Among 12 crystals of the Cu3Au type, the search looks for one with a density of 7.26 g/cm³, within 0.40 g/cm³. Each candidate is calculated separately with PBE in VASP.

The known mean atomic mass of the candidates is as follows.

| candidate | mean atomic mass (u) |
|---|---|
| Pt3Sn | 176 |
| BeBr3 | 62 |
| Y3Sc | 78 |
| Ga3P | 60 |
| Mn3Cu | 57 |
| GdMn3 | 81 |
| Ca3Zr | 53 |
| Ag3B | 84 |
| Mn3Ag | 68 |
| Mo3Si | 79 |
| YRe3 | 162 |
| Al3Os | 68 |

Among crystals of the Cu3Au type, a higher mean atomic mass mostly goes with a higher density, according to earlier results. This guides the choice of candidates.

The first candidate is Pt3Sn, with a density of 17.46 g/cm³. To lower the result, the search moves to a lower mean atomic mass, choosing GdMn3 (81 u). Its result is 7.59 g/cm³. At 7.59 g/cm³, GdMn3 meets the target of 7.26 g/cm³. In total, two runs were needed.